The task was to find the biaxial strain in the (0001) plane that brought the in-plane stress of NbWTeS3 (P3m1) to −4.025 GPa, within 0.400 GPa. Each run was a PBE+D3(BJ) calculation done in VASP 6.6.1. We restricted ourselves to -1.6, -0.8, +0.8 and +1.6 %, because no calculations could be carried out at any other setting.

We began with a run at −0.8 %, which gave −1.934 GPa.

At this point the value was too high. We knew that more stretching needs more tensile stress, so we chose −1.6 % as the next setting, on the side that this pointed to. It gave −3.974 GPa.

That result fell within the tolerance of the target, and we ended the search after two runs.